We sought, among 9 crystals of space group Amm2, a crystal with a maximum atomic spin moment of 1.687 μB to within 0.070 μB. Candidates were calculated one after another with PBEsol using GPAW 26.7.0. For each candidate, the density of states near the Fermi level is already available from earlier calculations and is given in the table below.

| candidate | DOS within 0.2 eV of the Fermi level (states/eV per atom) |
|---|---|
| TiAl3CoW | 0.653 |
| Co3Ni2Rh | 0.902 |
| Fe2Ni4PdPt | 0.799 |
| Mn2Fe5Ni | 1.593 |
| Co3PtSi4 | 0.591 |
| In2Co3Ni | 1.336 |
| Co3Rh3W2 | 0.660 |
| FePtB2 | 0.431 |
| Co7Rh | 1.011 |

For crystals of space group Amm2, earlier results indicate that the maximum atomic spin moment is mostly larger where the density of states near the Fermi level is higher. The search made use of this relation.

The first candidate, Co3Rh3W2, gives a maximum atomic spin moment of 0.599 μB. As the result falls short of the target, we turned to a crystal with a higher density of states near the Fermi level, namely Co7Rh (1.011 states/eV per atom), which yields 1.718 μB. The result lies within the tolerance, and this crystal is therefore the one sought.